The aim is to find the share of Sb replaced by As at which GaSb (zinc blende) has a density of 5.57 g/cm³ within 0.02 g/cm³, using WC calculations in GPAW 26.7.0. Runs are available only at 0, 25, 50, 75 and 100 %.

Run 1 at 50 %: 5.42 g/cm³.

This is too low, and one run does not show which way to go, so a second run is made at 100 %. It gives 5.21 g/cm³.

From the last two runs, a straight line places the target at roughly 14 %, so the nearest available setting, 25 %, is run next and gives 5.50 g/cm³.

The last two results, joined by a straight line, point to about 7 %. We run the nearest available setting, 0 %, and obtain 5.56 g/cm³.

The search is complete after four runs, since this value is within the tolerance.